Screening crystals of three elements for a particular minimum direct gap

Calculations with PBE0@PBE in GPAW are used to identify which of 16 crystals of three elements reaches a minimum direct gap of 3.856 eV, within 0.100 eV. The candidates are treated one at a time. All structures entered the calculations already relaxed, the relaxation having been done with PBE+D3(BJ). Each candidate's mean atomic mass is known from the outset and appears in the table below.

| candidate | structure | mean atomic mass (u) |
|---|---|---|
| Zn2SO4 | P2/c | 32.40 |
| SnSeS | P2/m | 76.58 |
| MgSbSe3 | R-3 | 76.60 |
| HfSnCl8 | P2 | 58.08 |
| AlB2N3 | P6_3/mmc | 15.10 |
| Au2WS4 | P-42m | 100.86 |
| WTeSe | R3m | 130.14 |
| BiSbBr6 | R3 | 101.27 |
| Mg2BrCl3 | P3m1 | 39.14 |
| HfSeS | P3m1 | 96.51 |
| SiPbP2 | P3m1 | 74.31 |
| WTeSe | P-6m2 | 130.14 |
| Sn5Se2S8 | P-3m1 | 67.20 |
| CdPbO2 | P4mm | 87.90 |
| InTeCl | P6_3mc | 92.62 |
| AlB3N4 | Imm2 | 14.43 |

Previous results for crystals of three elements reveal that the mean atomic mass and the minimum direct gap tend to move in opposite directions, those with a higher mean atomic mass mostly having a smaller minimum direct gap. This helps to narrow the search.

1. The search starts with Mg2BrCl3, which gives 6.571 eV.
2. The last result lies above the target, which points to a crystal with a higher mean atomic mass. BiSbBr6, at 101.27 u, produces 3.791 eV.

That matches the target of 3.856 eV, so this crystal is the one being looked for.